# The strain along [1-100] under uniaxial stress at which HfSiC2 (P3m1) reaches a target mean nearest-neighbour distance

This section searches for the strain along [1-100] under uniaxial stress that brings the mean nearest-neighbour distance of HfSiC2 (P3m1) to 1.9330 Å, within 0.0004 Å. All runs use SevenNet-0 in SevenNet. The calculations are possible at -2.4, -1.6, -0.8 and 0 % and at no other setting.

At 0 %, our first run yields 1.9364 Å. So far the result is too high. We know that stretching a crystal usually moves its atoms apart. This points to -1.6 %, which yields 1.9303 Å.

A linear estimate from the last two points puts the target at about -0.89 %. The closest setting available is -0.8 %, and it yields 1.9333 Å. The search stops here, with three runs in total, because this value matches 1.9330 Å closely enough.